# Pressure required for a target volume per atom in H3C4N (P-1)

This search determines the pressure that gives H3C4N (P-1) a volume per atom of 8.810 Å³ within 0.040 Å³. Each run is an rVV10 calculation in Quantum ESPRESSO. No runs can be made at settings other than 0, 0.5, 1 and 1.5 GPa.

The search begins at 0 GPa, which gives 9.570 Å³. The last result is too high. Given that pressure lowers the volume per atom, the search moves to 0.5 GPa. This setting yields 9.273 Å³. The last two runs define a straight line that meets the target at about 1.28 GPa. Running at the nearest available setting, 1.5 GPa, gives 8.787 Å³. The value falls inside the tolerance, which ends the search.